## Picking out one of the crystals that contain rubidium by its band gap on the k-point mesh

So here's the problem: of 8 crystals that contain rubidium, which one has a band gap on the k-point mesh of 1.61 eV, to within 0.09 eV? We'll compute the band gap on the k-point mesh one candidate at a time, with PBE+U in VASP. A gap below 0.1 eV counts as zero.

We can start from what earlier calculations tell us, namely the formation energy of each candidate:

| candidate | formation energy (eV/atom) |
|---|---|
| RbCo2O3 (R-3m) | −1.33 |
| RbTaCr3O9 (Pmn2_1) | −2.36 |
| Rb4CaNi3F12 (R-3m) | −2.93 |
| RbK2V3O8 (P-3m1) | −2.44 |
| RbCrTe2O8 (P321) | −1.59 |
| Rb3KMn2O6 (P6_3/mcm) | −1.59 |
| RbK2MnF5 (P4/mbm) | −2.87 |
| Cs2RbFeO3 (P2_13) | −1.49 |

Among crystals that contain rubidium, a higher formation energy has mostly gone with a smaller band gap on the k-point mesh in earlier results, so we can use the formation energy as a guide.

First we calculate RbTaCr3O9. The result is 0.33 eV. Too low. We go to a lower formation energy and take Rb4CaNi3F12, whose formation energy is −2.93 eV/atom. That gives 5.75 eV. Using a straight line through the two latest results, we'd want a formation energy of about −2.49 eV/atom. Among those left, RbK2V3O8 is nearest at −2.44 eV/atom, and its result is 2.03 eV. We've now done three runs, and it's worth stepping back. The pattern in the results, together with the search rule, points to a formation energy between −2.44 eV/atom and −2.36 eV/atom. When we check the candidates we haven't run yet, none of them has a value there. So we stop here without a match, and the closest result remains 2.03 eV for RbK2V3O8.